**Search over biaxial strain in the (001) plane for a set strain normal to the plane of LiCuBr2 (P-4m2)**

The question is which biaxial strain in the (001) plane brings the strain normal to the plane of LiCuBr2 (P-4m2) to -1.29 %, within 0.30 %. Calculations with PBE+D3(BJ) in VASP answer it. The set of possible settings is limited to -1.5, -0.75, +0.75 and +1.5 %.

Starting at -0.75 % yields 1.33 %.

The value so far is too high. It is known that a crystal that is stretched in a plane usually gets thinner across it. This points to +1.5 %. The run there gave -2.74 %.

A straight line through the last two runs reaches the target near +0.70 %. The nearest available setting is +0.75 %. It gives -1.34 %.

This meets the target of -1.29 % within the tolerance. The search stops after three runs.